### Selecting one of the selenium-doped crystals that contain nitrogen by its substitution energy

To find which of 8 selenium-doped crystals that contain nitrogen has a substitution energy of 4.24 eV within 0.20 eV, candidates are calculated one at a time with PBEsol in the unnamed code.

The following values of distance to the site's neighbours come from earlier calculations on the candidates.

| candidate | crystal structure | defect | mean distance to neighbours (Å) |
|---|---|---|---|
| Zr2CN | R-3m | Se-doped, cell of 28 atoms | 2.529 |
| Ga2PN | P3m1 | Se-doped, cell of 36 atoms | 2.423 |
| AlIn5N6 | P3m1 | Se-doped, cell of 36 atoms | 2.580 |
| W2MoN3 | P-6m2 | Se-doped, +2% biaxial strain in the (0001) plane, cell of 24 atoms | 2.404 |
| Si3Ge3N8 | Cc | Se-doped, cell of 28 atoms | 2.263 |
| Ta2W2CN3 | P3m1 | Se-doped, cell of 32 atoms | 2.378 |
| Ti2N | I4_1/amd | Se-doped, cell of 30 atoms | 2.316 |
| Zn2PN3 | Cmc2_1 | Se-doped, cell of 36 atoms | 2.308 |

In earlier results for selenium-doped crystals that contain nitrogen, distance to the site's neighbours and substitution energy have mostly moved in opposite directions, a larger distance to the site's neighbours going with a lower substitution energy. This helps decide which candidate to try.

The calculation for Se-doped Si3Ge3N8, the first candidate, gives 5.73 eV. Too high, so Se-doped Ti2N is tried next, with a larger distance to the site's neighbours of 2.316 Å. Its result is 4.90 eV. Joining the last two results with a straight line points to a distance to the site's neighbours of roughly 2.358 Å. Of those left, Se-doped Ta2W2CN3, at 2.378 Å, is nearest. It gives 4.76 eV. To bring the value down, a crystal with a larger distance to the site's neighbours is chosen: Se-doped W2MoN3, at 2.404 Å. It gives 4.24 eV. This crystal is the one that was looked for, so the search ends after four runs.